For C (R-3m), the aim is a density of 2.331 g/cm³ within 0.010 g/cm³, reached by varying the pressure. The runs use LDA in VASP. Runs can be carried out at 0, 1, 2, 3 and 4 GPa, and at no other setting.

The search begins at 2 GPa, where the result is 2.352 g/cm³. The value obtained so far is too high. Since pressure raises the density, the next run uses 0 GPa, which gives 2.225 g/cm³. The runs at 0 GPa and 2 GPa enclose the target. An intermediate setting, 1 GPa, gives 2.297 g/cm³. No available setting meets the target within the tolerance. The target of 2.331 g/cm³ lies between the results for the neighbouring settings 1 GPa and 2 GPa, but neither result is close enough. The nearest is 2 GPa, with 2.352 g/cm³, and a linear interpolation between the two reaches the target at about 1.6 GPa.

The table below collects the runs described above in chronological order.

| pressure (GPa) | density (g/cm³) |
|---|---|
| 2 | 2.352 |
| 0 | 2.225 |
| 1 | 2.297 |